Suppose we want the minimum direct gap of ScNiSb (half-Heusler) to be 1.535 eV, within 0.010 eV. At which pressure does this happen? We find out through calculations with r2SCAN, run in GPAW. For these calculations we started from crystal structures that had been relaxed with PBEsol. Only 0, 2.5, 5, 7.5 and 10 GPa are available as settings for the runs, and any answer must be chosen from among them.

To get started, we calculate at 0 GPa and obtain 1.425 eV. Since the first run sat at the edge of the available settings and its value was too low, all remaining candidates lie on one side. Of these, 5 GPa comes next, and it gives 1.493 eV. A straight line through the last two runs reaches the target at about 8.1 GPa. The nearest setting available is 7.5 GPa, and it gives 1.533 eV. That result is close enough to the target, 1.535 eV, and the search ends after three runs.